The biaxial strain in the (110) plane at which WO3 (P4/nmm) attains a prescribed minimum direct gap

At which biaxial strain in the (110) plane does the minimum direct gap of WO3 (P4/nmm) come to 1.186 eV, within a tolerance of 0.005 eV? Calculations with G0W0@PBE, carried out in VASP 6.6.1, are used to answer this. Prior to these calculations, the crystal structures were relaxed with PBE. Runs were possible at -4.5, -3, -1.5 and 0 % only, and the discussion below is confined to these settings.

A first run is made at 0 %, yielding 1.090 eV. The value obtained at the extreme setting used first is too low. This leaves only the settings on one side to be examined, beginning with -3 %, for which the calculation gives 1.172 eV. Although the change went the right way, it fell short of the target, so the setting is advanced to -4.5 %. The result there is 1.188 eV. This lies within the tolerance, and the search therefore ends after three runs.

For reference, the following table lists every run in the sequence in which it was performed.

```
strain (%)  minimum direct gap (eV)
0                             1.090
-3                            1.172
-4.5                          1.188
```